## Searching crystals of four elements for a given minimum direct gap

Target: minimum direct gap equal to 2.20 eV within 0.10 eV, among 8 crystals of four elements. Method BLYP, code Quantum ESPRESSO 7.5, one candidate per run. Structures were not relaxed at this level but taken from an r2SCAN relaxation. Mean atomic mass is available for all candidates beforehand:

```json
[
  {"candidate": "BaSrZr2O6", "structure": "P4/mmm", "mean atomic mass (u)": 50},
  {"candidate": "CsGeBr2Cl", "structure": "Cm", "mean atomic mass (u)": 80},
  {"candidate": "La2Y2N3F3", "structure": "Pm", "mean atomic mass (u)": 55},
  {"candidate": "Y2ScGaN4", "structure": "R-3m", "mean atomic mass (u)": 44},
  {"candidate": "K2CaSiO4", "structure": "I-42m", "mean atomic mass (u)": 26},
  {"candidate": "CaCdBiF", "structure": "P4/nmm", "mean atomic mass (u)": 95},
  {"candidate": "CuBiSeO", "structure": "P4/nmm", "mean atomic mass (u)": 92},
  {"candidate": "ScTaPb2O6", "structure": "P4/mmm", "mean atomic mass (u)": 74}
]
```

Previous results for crystals of four elements say that a higher mean atomic mass mostly means a smaller minimum direct gap, at least within this group. The search relies on that.

1. The calculated minimum direct gap of CaCdBiF, the first candidate, is 0.33 eV.
2. Too low. Moving to a lower mean atomic mass, I ran La2Y2N3F3 (mean atomic mass 55 u) and got 2.23 eV.

This crystal meets the target within the tolerance. Total: two runs.